To find which of 10 crystals that contain cadmium reaches a shear modulus of 28.33 GPa within 0.60 GPa, the candidates are calculated one by one with PBE in VASP 6.6.1.

The table below lists the mean nearest-neighbour distance of each candidate, taken from earlier calculations.

| candidate | mean nearest-neighbour distance (Å) |
|---|---|
| Zn2Cd2Te3Se (R3m) | 2.654 |
| Cd3Te2Se (Imm2) | 2.750 |
| CsCdF3 (cubic perovskite) | 2.470 |
| ZnCd2S3 (P3m1) | 2.460 |
| Zn2Cd2Te3Se (Pmm2) | 2.655 |
| Zn2CdO3 (P3m1) | 2.024 |
| Cd5TeSe4 (I-4m2) | 2.709 |
| Zn3CdSe2S2 (P3m1) | 2.443 |
| Cd3TeSeS (P3m1) | 2.659 |
| MgZnCd2O4 (P3m1) | 2.048 |

Earlier results for crystals that contain cadmium show that those with a larger mean nearest-neighbour distance mostly have a lower shear modulus. This guides the choice among the candidates.

Starting with Cd5TeSe4, the calculation gives 14.53 GPa.

Too low a result points to a smaller mean nearest-neighbour distance, and MgZnCd2O4, at 2.048 Å, is calculated next, yielding 28.17 GPa.

This crystal is therefore the one that was sought.